**The biaxial strain in the (0001) plane at which Cu2AsCl (P3m1) reaches a target volume per atom**

The aim is to find the biaxial strain in the (0001) plane at which the volume per atom of Cu2AsCl (P3m1) reaches 16.97 Å³, to within 0.03 Å³. This is determined from calculations with PBEsol in GPAW. Runs can be carried out at -1, 0, +1 and +2 %, and nowhere in between.

The initial calculation, at 0 %, returns 16.55 Å³. At this stage the result is too low. It is known that stretching a crystal usually gives it more volume, so the search moved to +2 %, which gave 16.96 Å³. The run at +2 % gives 16.96 Å³, which meets the target of 16.97 Å³. This took two runs in all.